The question is at which biaxial strain in the (10-10) plane the minimum optical phonon frequency of Ag5Sn (R32) reaches 57 cm⁻¹, within 2 cm⁻¹. I answer it with PBEsol calculations in the unnamed code. The protocol allows runs at 0, +1.2, +2.4 and +3.6 % and at no other settings.

The first run, at 0 %, gives 70 cm⁻¹. +1.2 % is my second choice: the first run sat at one end of the available settings and returned a value that was too high, so the remaining options all lie on one side. The run with +1.2 % gives 62 cm⁻¹. Drawing a straight line through the last two runs puts the target at roughly +1.9 %. I take +2.4 %, the nearest available, and get 54 cm⁻¹. I stop here with no setting inside the tolerance. The results for the adjacent settings +1.2 % and +2.4 % lie on either side of 57 cm⁻¹. Of these, +2.4 % comes closer, at 54 cm⁻¹. Interpolating linearly between them, I would expect the target at about +1.9 %.